Finding the strain along [010] under uniaxial stress that gives Ga3AlN4 (Amm2) a desired minimum direct gap

For Ga3AlN4 (Amm2), the strain along [010] under uniaxial stress is sought at which its minimum direct gap comes to 2.102 eV, within 0.006 eV, by means of PBEsol calculations performed with VASP. Calculations are available only at -1, 0, +1 and +2 %, so the answer can be given only in terms of these settings.

The first run, at 0 %, gives 2.200 eV. With the value too high and only one point available, it is unclear which way the setting should move, so a further run is made at +2 %, where the result is 2.104 eV. No further calculation is required, as this result already lies within the tolerance.